Using PBEsol in VASP 6.6.1, the share of Ga replaced by B is varied until the density of GaP (zinc blende) lies within 0.06 g/cm³ of 2.97 g/cm³. The available settings were limited to 0, 25, 50, 75 and 100 %.

The search begins at 75 %, with a result of 3.47 g/cm³.

A second run at 100 % is needed, because the value is too high and one point alone does not show the direction. It gives 3.00 g/cm³. This is within the tolerance, and the search ends after two runs.